Among 15 crystals of three elements, we look for one with a transverse speed of sound of 4.90 km/s ± 0.10 km/s. Candidates are calculated one by one with PET-OMat-S in UPET 0.3.1. Known volumes per atom from earlier calculations, one per candidate:

```
candidate         volume per atom (Å³)
ZrNb3Si4 (Pm)                     16.1
Ti3Al2Mo3 (R32)                   15.8
CoW2Si (F-43m)                    14.0
Hf2W3Si10 (C2/m)                  14.6
ScNbGe2 (Amm2)                    18.2
V3Ni4Si (Pm)                      11.8
TiNbC2 (P4/mmm)                   10.9
Mn2Fe3Co7 (Fmmm)                  10.5
TiV3O8 (Pmmm)                     10.4
Zr2TaN3 (I4/mmm)                  11.7
CoPdSi4 (P4/mmm)                  14.3
Ga2HgS4 (I-4)                     23.7
InNi2Cu (P-6m2)                   15.5
Cs4Sb3P3 (Cm)                     45.3
Si4GeC (P3m1)                     17.3
```

Earlier results for crystals of three elements show that those with a larger volume per atom mostly have a lower transverse speed of sound. This guides the choice.

1. The first candidate is Cs4Sb3P3, with a transverse speed of sound of 1.11 km/s.
2. The result lies below the target. A crystal with a smaller volume per atom comes next, ZrNb3Si4 (16.1 Å³), and gives 4.04 km/s.
3. The last result is below the target, so TiV3O8 follows, whose volume per atom of 10.4 Å³ is smaller. It yields 4.90 km/s.

With this result, the crystal fits the target of 4.90 km/s, and no further candidates are needed. The search took three runs.